The question addressed here is which biaxial strain in the (11-20) plane gives ZnGeO3 (R-3) a minimum direct gap of 2.690 eV, to within 0.007 eV. Runs are carried out with LDA in Quantum ESPRESSO. The crystal structures were relaxed beforehand with r2SCAN, a different method from the one used for the values here. Only the settings -2.25, -1.5, -0.75 and 0 % are available for these runs.

The first run, at 0 %, gives 2.593 eV. Next is -0.75 %, which gives 2.637 eV. It was chosen because the first run, at an extreme of the range, gave a value below the target, so only one side of the range was left to search.

A straight line through the last two runs reaches the target at about -1.65 %. The nearest available setting is -1.5 %, which gives 2.673 eV. The last step went the right way but not far enough, so the next run is at -2.25 %, further on. It gives 2.708 eV. Between the adjacent settings -2.25 % and -1.5 % the result crosses 2.690 eV, but neither result is within tolerance, so no available setting qualifies. The closest is -1.5 % (2.673 eV). Interpolating linearly between them gives an estimate of about -1.86 %.